## Finding the share of Ti replaced by Zr at which Hf4Ti3IrSi8 (Pm) reaches a target lattice parameter c

Target: a lattice parameter c of 10.191 Å (tolerance 0.010 Å) for Hf4Ti3IrSi8 (Pm), to be reached by adjusting the share of Ti replaced by Zr. Method r2SCAN, code unnamed. No settings other than 0, 33.3, 66.7 and 100 % can be run.

At 33.3 %, the result is 10.226 Å.

The value is too high, and a single point gives no direction. A second run at 0 % gives 10.167 Å.

Between the neighbouring settings 0 % and 33.3 % the result passes through 10.191 Å, yet neither is within tolerance. The nearer of the two is 0 %, giving 10.167 Å. The linear estimate for the target is about 14 %.